# Mean nearest-neighbour distance of Ta2Nb2Si3Ge (Pm) as a function of biaxial strain in the (001) plane

The biaxial strain in the (001) plane at which the mean nearest-neighbour distance of Ta2Nb2Si3Ge (Pm) equals 2.6468 Å, to within 0.0010 Å, is found by calculations in VASP with PBEsol. The calculations are restricted to the settings -1.5, -0.75, 0, +0.75 and +1.5 %.

At -1.5 %, the first run yields 2.6564 Å. The first run, made at the end of the available range, gave too high a value. This leaves the settings on one side only. Of these, -0.75 % is next, and it yields 2.6524 Å.

A line through the last two points meets the target at about +0.30 %. The run at 0 %, the nearest setting, yields 2.6471 Å. The result lies within the tolerance, and the search stops here, after three runs.

The following table gives all runs in chronological order.

```
strain (%)  mean nearest-neighbour distance (Å)
-1.5                                     2.6564
-0.75                                    2.6524
0                                        2.6471
```